Adjusting isotropic strain to reach a target pressure for Sn (diamond)

I want the isotropic strain that brings the pressure of Sn (diamond) to 2.5 GPa, within 0.6 GPa, and I find it through r2SCAN calculations in the unnamed plane-wave code. Calculations can be run at -5.14, -1.86, -0.31, +1.21 and +1.72 %, but not at values in between or beyond these.

At +1.72 %, the first calculation yields -1.9 GPa. At this point the result was too low. It is known that compressing the lattice raises the pressure, so the next run used -0.31 % and gave 0.4 GPa. The straight line through the last two results crosses the target at about -2.16 %. At the nearest setting, -1.86 %, I get 2.8 GPa. That is within the tolerance, so the search stops here.

The following table gives the complete sequence of runs, in the order I ran them.

```
strain (%)  pressure (GPa)
1.72                  -1.9
-0.31                  0.4
-1.86                  2.8
```